**Required share of Se replaced by S for a given lattice parameter a of HfSe2 (CdI2 type)**

This memo records a search for the share of Se replaced by S at which HfSe2 (CdI2 type) reaches a lattice parameter a of 3.6685 Å, give or take 0.0060 Å. All runs use PET-OMat-S+D3(BJ) in UPET 0.3.1. My runs are limited to 0, 16.7, 50, 83.3 and 100 %.

The first run, at 16.7 %, gives 3.7047 Å.
That is too high, and one run does not tell me which direction to go, so I tried 83.3 % next. It gives 3.6272 Å.
The straight line through the last two results meets the target at about 48 %. At 50 %, the closest setting, the result is 3.6661 Å.
This value is acceptable, and I stopped the search.